# Search over biaxial strain in the (001) plane for a set minimum direct gap in HfGe2SnO8 (Cmm2)

Calculations with PBEsol, run in GPAW, are used to find the biaxial strain in the (001) plane at which HfGe2SnO8 (Cmm2) has a minimum direct gap of 1.53 eV to within 0.01 eV. The available settings are limited to 0, +0.75, +1.5 and +2.25 %.

A first run at 0 % yields 1.74 eV. An extreme setting was tried first and gave too high a value. The remaining options all lie on one side, so +1.5 % comes next: 1.60 eV. The straight line through the two most recent runs meets the target at about +2.25 %. At +2.25 %, the nearest setting, the result is 1.53 eV. This is within the tolerance, so the search ends.